Among 12 films with (001) faces, a crystal with an ionisation energy of 7.518 eV within 0.200 eV is sought. The ionisation energy is calculated for one candidate at a time, with HSE06@PBE in GPAW 26.7.0. Structural relaxation had been carried out separately, with r2SCAN, prior to these calculations.

The band gap of each candidate is known from earlier calculations and is listed below.

```
candidate    crystal structure    film  band gap (eV)
MgS(001)             rock salt  10.4 Å           4.00
NbAlO4(001)               C2/m  12.3 Å           5.32
SnO2(001)                 Pbcn   5.3 Å           2.39
CaSe(001)            rock salt   5.9 Å           3.66
NaMgF3(001)               Pnma  10.7 Å           8.15
HfO2(001)             P4_2/mnm   6.4 Å           5.79
NaSbO2(001)               C2/c  10.9 Å           2.65
CaI2(001)                 Pnnm   4.5 Å           5.18
NaBiF6(001)              Fm-3m   4.3 Å           5.59
HfSe2(001)              P2_1/c   6.6 Å           2.27
SiGeO4(001)                 C2  12.7 Å           5.05
MgSe(001)            rock salt   8.2 Å           2.75
```

The choice is guided by earlier results for films with (001) faces, in which a larger band gap mostly came with a higher ionisation energy.

1. A value of 11.657 eV is calculated for the first candidate, NaBiF6(001).
2. With the result too high, HfSe2(001) is calculated next, as its band gap of 2.27 eV is smaller. The value obtained is 6.595 eV.
3. A linear estimate from the last two results places the target at a band gap near 2.88 eV. The closest remaining candidate is MgSe(001), at 2.75 eV, which yields 5.919 eV.
4. The value obtained for MgSe(001) moved in the wrong direction, so the band gap alone does not decide the outcome. Further candidates are calculated. As the last value lies below the target, MgS(001), with a larger band gap of 4.00 eV, follows. It yields 6.232 eV.
5. With the result too low, CaI2(001) is calculated next, as its band gap of 5.18 eV is larger. The value obtained is 7.418 eV.

The crystal sought is thereby found, and no further candidates are examined.